### Sc2InN3 (I4/mmm): density as a function of biaxial strain in the (001) plane

Which biaxial strain in the (001) plane gives Sc2InN3 (I4/mmm) a density of 5.79 g/cm³? The tolerance is 0.01 g/cm³. Runs with r2SCAN+rVV10 in VASP settle this. Only the settings -0.75, 0, +0.75 and +1.5 % are available for runs.

At -0.75 % the result is 5.83 g/cm³. It is known that stretching a crystal usually lowers its density. The value reached so far is too high. The next run therefore uses +0.75 %. Its result is 5.72 g/cm³. By a linear estimate, the target lies near -0.20 %. The next run uses 0 %, which is nearest. It gives 5.77 g/cm³. The results for -0.75 % and 0 % straddle 5.79 g/cm³. The two settings are neighbours, so no setting lies between them. Neither result is close enough. The closest setting is 0 %, with a value of 5.77 g/cm³. The target would be reached at about -0.25 % on a straight line.

The runs are summarized below. The rows follow the sequence of calculations.

| strain (%) | density (g/cm³) |
|---|---|
| -0.75 | 5.83 |
| 0.75 | 5.72 |
| 0 | 5.77 |